For ZnCuRh4O8 (F-43m), which biaxial strain in the (111) plane gives a density of 7.29 g/cm³, within 0.01 g/cm³? I find out by running PET-OMAD-S calculations in UPET. Runs are available at -3.6, -2.4, -1.2 and 0 % and at no other setting.

At −3.6 %, the first result is 7.50 g/cm³. With the value too high, I look at what we know: stretching a crystal usually lowers its density. This points me to −1.2 %, and that run gives 7.35 g/cm³. I fit a straight line to the last two runs and read off about −0.2 %. The run at 0 %, the nearest available setting, gives 7.28 g/cm³. This is within the tolerance of the target, so I stop here after three runs.